## Adjusting share of K replaced by Na to reach a set volume per atom for K4Br2O (I4/mmm)

For K4Br2O (I4/mmm), the share of K replaced by Na giving a volume per atom of 29.56 Å³ within 0.50 Å³ is sought by calculation (PBEsol, VASP 6.6.1). Runs can be set up at 0, 25, 50, 75 and 100 %. Intermediate settings are not possible.

The first calculation, at 0 %, yields 30.79 Å³. The starting setting was the end of the available range, and its value was too high. The search can move in one direction only. Next: 25 %, giving 29.31 Å³. That meets the target: at 25 %, 29.31 Å³, after two runs.